Finding the right biaxial strain in the (111) plane for a target in-plane stress in CuBC4N4 (P-43m)

For CuBC4N4 (P-43m), I searched for the biaxial strain in the (111) plane that sets its in-plane stress to -1.05 GPa, within 0.10 GPa, using PBEsol in CP2K. The settings available to me were limited to -2.4, -1.2, +1.2 and +2.4 %.

I started at -1.2 % and got -0.58 GPa.

So far the value was too high. It is well established that more stretching needs more tensile stress, so the next setting to try was -2.4 %, and it gave -1.06 GPa.

With -1.06 GPa at -2.4 %, I have reached -1.05 GPa within the tolerance, after two runs.

Between the runs, an interpolation puts the exact value of -1.05 GPa at roughly -2.38 %.